# Finding a crystal with a wanted formation energy among crystals of space group C2/c

In this example, the question is which of 12 crystals of space group C2/c has a formation energy of -1.266 eV/atom, within 0.100 eV/atom. We calculate the formation energy for one candidate at a time, using PBEsol in VASP.

Earlier calculations give the volume per atom of each candidate, listed in the table below.

```
candidate  volume per atom (Å³)
LiSbS2                    19.69
ScAlInN3                  10.78
NiAs2                     17.06
Li2HfO3                    9.78
InAgO                     18.94
Li3HF2                     8.03
NaFeSn2O6                 13.90
PdAs2                     19.32
Na3BSe3                   23.15
LuTiSi2O7                 11.75
PtAs2                     19.58
Co2NiSi6                  12.59
```

What do earlier results for crystals of space group C2/c tell us? Mostly, a larger volume per atom goes together with a higher formation energy, and we will let this guide the choice. Starting with NiAs2, the calculation yields -0.163 eV/atom. The value lies above the target. A crystal with a smaller volume per atom is therefore next: LuTiSi2O7, whose volume per atom is 11.75 Å³. It gives -3.044 eV/atom. A straight line through the last two results puts the target at a volume per atom of about 15.03 Å³. Among the crystals left, NaFeSn2O6 comes nearest (13.90 Å³), and it gives -1.518 eV/atom. After three runs, it is time to take stock. The rule behind the search, together with the results we have, places the wanted volume per atom between 13.90 Å³ and 17.06 Å³. No candidate that is still untried lies in that range. Of everything computed, NaFeSn2O6 came nearest, at -1.518 eV/atom.